One of 12 crystals of space group P2_1/m that contain selenium is wanted with a minimum direct gap of 1.122 eV, within 0.030 eV. Candidates are calculated one at a time with r2SCAN+D3(BJ), using GPAW. What is known beforehand is the mean atomic mass of each crystal, listed in the table below.

| candidate | mean atomic mass (u) |
|---|---|
| BiSbTe2Se | 133 |
| SnSeS | 77 |
| Sb4Se3S3 | 82 |
| ScSbTe2Se | 100 |
| HfSeS | 97 |
| Mo2SeS3 | 61 |
| Mo2TeSe2S | 85 |
| ZrSe3 | 82 |
| PtSeS | 102 |
| Sn2SeS3 | 69 |
| W2SeS3 | 90 |
| WMoSe3S | 91 |

Among crystals of space group P2_1/m that contain selenium, the mean atomic mass and the minimum direct gap tend to move in opposite directions in earlier results, so a higher mean atomic mass points to a smaller minimum direct gap. This helps decide where to look. First in line is Mo2TeSe2S, with a calculated minimum direct gap of 1.359 eV. The value lies above the target. A higher mean atomic mass is needed, and ScSbTe2Se, with 100 u, gives 1.138 eV. That is within the tolerance, so this crystal is the one the search was looking for, found after two runs.